### Protocol: the pressure needed for a target density of GeBiSbTe4 (R-3m)

I want to find the pressure at which GeBiSbTe4 (R-3m) has a density of 7.1 g/cm³, within 0.1 g/cm³. For this, I run rVV10 calculations in the unnamed code. I can run the calculations only at the following settings: 0, 2, 4 and 8 GPa.

Run 1 is at 0 GPa. It gives 6.5 g/cm³.

The result so far is too low. Since pressure raises the density, I move to 4 GPa, which gives 7.1 g/cm³.

With this the target is met, and I close the search after two runs.